The question is at which strain along [0001] under uniaxial stress the transverse strain of SrTiSnPbO6 (R3m) reaches 0.362 %, within 0.040 %. Calculations with PET-MAD-S 1.6 in UPET answer it. Only the settings -1.5, -0.75, +0.75 and +1.5 % are available for runs.

A first run at +0.75 % gives -0.191 %.

The last result was too low. It follows from physics that a crystal that is stretched in one direction usually shrinks across it. The search accordingly proceeds to -0.75 %. The run gives 0.176 %.

By a straight line through the last two points, the target lies near -1.51 %. -1.5 % is the nearest setting available. It yields 0.369 %.

This value is within the tolerance around the target of 0.362 %. The search is complete after three runs.